Which of 11 films that contain selenium has an electron affinity of 3.940 eV, within 0.050 eV? Candidates are calculated one after another with r2SCAN in VASP 6.6.1. Structures relaxed beforehand with PBEsol were used.

Values of band gap already calculated for the candidates are collected in the following table.

| candidate | crystal structure | film | band gap (eV) |
|---|---|---|---|
| SnSeS(110) | I4_1md | 5.3 Å | 1.075 |
| HgSe(110) | – | 9 Å, Se at the surface | 0.803 |
| Ge3TeSeS(010) | Cm | 9.9 Å | 0.730 |
| Zr3Se2O4(100) | – | 8 Å, Se at the surface | 0.963 |
| GeSb2Se4(11-20) | R-3m | 3.8 Å | 1.481 |
| TlBiTeSe(11-20) | R3m | 8.7 Å | 1.090 |
| ZnCd4Se2S3(100) | Imm2 | 4.1 Å | 2.558 |
| Ga2HgSe2(010) | C2/m | 5.6 Å | 0.993 |
| Sn2SeS(100) | Pmn2_1 | 4.1 Å | 1.109 |
| Pb2SeS(100) | P4/nmm | 4.3 Å | 1.915 |
| MgZnSe2(11-20) | – | 10 Å, Se at the surface | 2.890 |

In choosing among the candidates, use is made of the observation that, for films that contain selenium, a larger band gap mostly goes with a smaller electron affinity.

For Pb2SeS(100), the first candidate, the electron affinity comes out as 3.076 eV.

Too low. A smaller band gap is chosen next, that of HgSe(110) (0.803 eV), which yields 4.684 eV.

A straight line through the last two results puts the target at a band gap of about 1.318 eV. GeSb2Se4(11-20) comes nearest among those left (1.481 eV) and gives 3.955 eV.

With three runs made in total, this crystal is identified as the one sought.